## Looking through films that contain silicon for the right ionisation energy

Among 10 films that contain silicon, we are looking for an ionisation energy of 7.3 eV, within 0.1 eV, calculating one candidate after another with revTPSS in VASP 6.6.1. For the geometry, we relied on structures relaxed earlier with r2SCAN. From previous calculations we know the band gap for every candidate. Here they are:

| candidate | crystal structure | film | band gap (eV) |
|---|---|---|---|
| AlSiP3(001) | Pnma | 12.1 Å | 0.6 |
| Si3As3N(0001) | P6_3/m | 9.6 Å | 1.2 |
| SiGeO4(001) | P-42_1m | 5.6 Å | 3.2 |
| HfSiO4(100) | P-42_1m | 9.0 Å | 4.8 |
| Li2SiO3(110) | Cmc2_1 | 14.0 Å | 4.6 |
| SiO2(100) | rutile | 8.4 Å | 5.0 |
| MgSiO3(0001) | R-3 | 9.1 Å | 4.1 |
| Si3Ge2Sn(11-20) | P3m1 | 8.1 Å, H-capped | 1.2 |
| LiSi2N3(110) | Cmc2_1 | 9.2 Å | 3.8 |
| Y2Si2O7(010) | P2_1/c | 16.2 Å | 4.5 |

We lean on earlier results for films that contain silicon, in which a larger band gap mostly goes together with a higher ionisation energy.

Our first calculation, for Si3Ge2Sn(11-20), gives 4.6 eV.

Too low. Going to a larger band gap, we tried Y2Si2O7(010) (4.5 eV) and got 6.4 eV.

Since we fell short, the next candidate is SiO2(100), whose band gap is larger at 5.0 eV. It comes out at 8.7 eV.

Drawing a straight line through the two latest results, the target should sit at a band gap of roughly 4.7 eV. Among those left, HfSiO4(100) is nearest at 4.8 eV. Its result is 7.4 eV.

With that, we have found the crystal we wanted, and no further candidates need checking.